For H2C11OF4 (P-1), we look for the pressure at which the maximum zone-centre phonon frequency without LO shift comes to 3334 cm⁻¹, allowing 5 cm⁻¹ either way. We use r2SCAN+D3(BJ) in the unnamed code for each calculation. The available settings are 0, 2, 4 and 6 GPa, and runs can only be done at these values.

Our first run is at 4 GPa. It gives 3304 cm⁻¹.

Since the value is too low and we do not yet know which way to go, we add a run at 2 GPa, which gives 3267 cm⁻¹.

If we draw a straight line through the last two results, it hits the target at about 5.6 GPa. We run the nearest available setting, 6 GPa, and get 3334 cm⁻¹.

Good, that lies within the tolerance of the target value. The search ends here.